Finding a crystal with a chosen density of states near the Fermi level among crystals that contain gallium

In this example we had 11 crystals that contain gallium and wanted to find one with a density of states near the Fermi level of 0.30 states/eV per atom, within 0.02 states/eV per atom. We calculated the density of states near the Fermi level with LAK in VASP, one candidate at a time. We did not relax the structures in this step. They had already been relaxed with r2SCAN.

The mean atomic mass of each candidate was known beforehand and is listed below.

```
candidate,structure,mean atomic mass (u)
GaAgRe2,P4/mmm,137.5
GaIn2Se3,Immm,89.4
Al2Ga2SbN3,Pm,44.6
Mn4Ga5Ni,P4/mmm,62.7
GaInP2,R-3m,61.6
SrGa2H2,P-3m1,45.8
Ga2InAu2,P6_3/mmc,129.6
Ga4AsN3,Cm,49.5
Sc2Ga4FeGe2,I4/mmm,63.3
GaInBi2,P4/mmm,150.6
Ga2In2AsN3,R3m,60.8
```

We used a trend seen in earlier results for crystals that contain gallium: those with a higher mean atomic mass mostly had a higher density of states near the Fermi level. This guided which candidate we picked.

1. We began with Al2Ga2SbN3 and obtained a density of states near the Fermi level of 0.09 states/eV per atom.
2. This was too low, so next we chose a crystal with a higher mean atomic mass: GaIn2Se3, whose mean atomic mass is 89.4 u. It gave 0.28 states/eV per atom.

This crystal met the target of 0.30 states/eV per atom within the tolerance, so we stopped.